# Matching a required estimated Vickers hardness across crystals of space group P3m1 that contain phosphorus

Using PET-OMat-S in UPET, we calculated the estimated Vickers hardness for one candidate at a time in order to find which of 14 crystals of space group P3m1 that contain phosphorus reaches 11.6 GPa within 0.5 GPa. Prior calculations have established the bulk modulus of all the candidates, and we summarise them as follows.

```
candidate   bulk modulus (GPa)
AlGeP                    72.27
B3P2N                   186.57
AlIn2Sb2P                44.92
In3P2N                   68.65
In4As3P                  49.60
B4PN3                   259.42
Al3P2N                   95.15
Al4PN3                  142.23
Ga8P3N5                 109.51
AlBP2                   101.22
Ga6PN5                  135.06
Ga8Sb7P                  45.86
Al4In2AsP5               70.80
Ga3P2N                   87.47
```

In previous work on crystals of space group P3m1 that contain phosphorus, crystals with a higher bulk modulus were found for the most part to have a higher estimated Vickers hardness. This observation informed the order in which candidates were examined.

For the first candidate, Ga8Sb7P, the calculation gave 4.4 GPa. Since the value was too low, Ga6PN5 was calculated next, its bulk modulus of 135.06 GPa being higher. The result was 12.4 GPa. The result lies above the target. The next candidate, AlBP2, has a lower bulk modulus (101.22 GPa) and gave 11.3 GPa. This crystal thus satisfies the target of 11.6 GPa and concludes the search.